For Pd4SiGe (P-6m2), the pressure is sought at which the density comes to 10.2 g/cm³, with a tolerance of 0.1 g/cm³. Each run uses PBEsol as implemented in Quantum ESPRESSO 7.5. The available runs are restricted to the settings 0, 3, 6 and 9 GPa.

Starting at 9 GPa, the calculation returns 10.7 g/cm³.

As the current value is too high and pressure raises the density, the search moves to 6 GPa. The result there is 10.5 g/cm³.

The last step moved in the right direction but not far enough. The next run, at 3 GPa, goes further and gives 10.4 g/cm³.

Since the last step did not go far enough, the setting is advanced to 0 GPa, which yields 10.2 g/cm³.

The value is within the tolerance of the target, so the search stops here, after four runs in total.